**Finding the strain along [001] under uniaxial stress at which BaSrZrSnO6 (F-43m) reaches a target minimum direct gap**

We seek the strain along [001] under uniaxial stress at which the minimum direct gap of BaSrZrSnO6 (F-43m) reaches 6.256 eV within 0.020 eV, using calculations with HSE06@PBE in GPAW. The calculations use structures previously relaxed with PBEsol. Computations were restricted to -1.5, 0, +1.5 and +3 %.

The calculation at +3 % comes first and gives 5.936 eV. The value from the first run, made at an extreme setting, is below the target. The search therefore moves to the settings on one side, starting with 0 %, which gives 6.154 eV. From a straight line through the last two results, the target lies at about -1.4 %. We run at -1.5 %, the nearest setting available, and obtain 6.247 eV. This is within tolerance of the target, and the search ends.